At which pressure does MoB2 (P6/mmm) have a lattice parameter a of 2.993 Å? We accept a deviation of 0.002 Å. The calculations use PBE in GPAW 26.7.0. Pick the setting from this list: 0, 4, 8, 12 and 16 GPa. Other values cannot be run.

The first run is at 16 GPa. It gives 2.985 Å. The current value is too low. Because pressure usually shortens the lattice parameters, the next setting is 12 GPa. This run gives 2.994 Å. That meets the target of 2.993 Å. No more runs are needed. By interpolation between the runs, the value 2.993 Å lies at about 12.44 GPa.